Which of 11 crystals that contain sulfur comes to a longitudinal speed of sound of 4.089 km/s, within 0.080 km/s, was determined through successive PBEsol calculations in VASP, one candidate per run. The candidates and their volume per atom, as known from earlier calculations, are set out below.

```
candidate          volume per atom (Å³)
RbKS (P4/nmm)                     32.64
GeSnS4 (P222_1)                   25.42
ZnIn2S4 (P-42m)                   23.38
In2HgS4 (I-4)                     25.25
LiInS2 (I4_1/amd)                 18.54
Na5LiS3 (Imm2)                    21.74
Pd3PtS4 (Fmmm)                    18.36
TlBiS2 (R-3m)                     26.14
ZrHf3Si4S4 (I4mm)                 16.27
PbSnS2 (R-3m)                     24.67
CdS (NiAs type)                   20.08
```

Among crystals that contain sulfur, a larger volume per atom has in earlier results mostly gone with a lower longitudinal speed of sound, which served as a guide in choosing the next candidate.

Starting with ZrHf3Si4S4, the calculation gives a longitudinal speed of sound of 6.062 km/s. As the value is above the target, GeSnS4 is chosen next for its larger volume per atom of 25.42 Å³, and it gives 3.021 km/s. From the last two results, a linear estimate points to a volume per atom of about 22.21 Å³. Among the crystals not yet calculated, Na5LiS3 lies nearest, at 21.74 Å³, and gives 5.208 km/s. The straight line connecting the two most recent results reaches the target at a volume per atom of about 23.62 Å³, so ZnIn2S4, with 23.38 Å³, is calculated next. It gives 4.119 km/s. Its result meets the target of 4.089 km/s within the tolerance, which identifies it as the crystal sought.